Target: mean nearest-neighbour distance of TaRuPb2O6 (P4/mmm) equal to 2.092 Å, tolerance 0.002 Å. Variable: pressure. Method: PBEsol. Program: Quantum ESPRESSO 7.5. Runs are available only at the following settings: 0, 5, 10 and 15 GPa.

The first run is made at 0 GPa and gives 2.120 Å. Because pressure usually brings the atoms closer together, and the value obtained so far is too high, the search moves to 10 GPa. This run gives 2.092 Å. The tolerance is met. No further runs are made.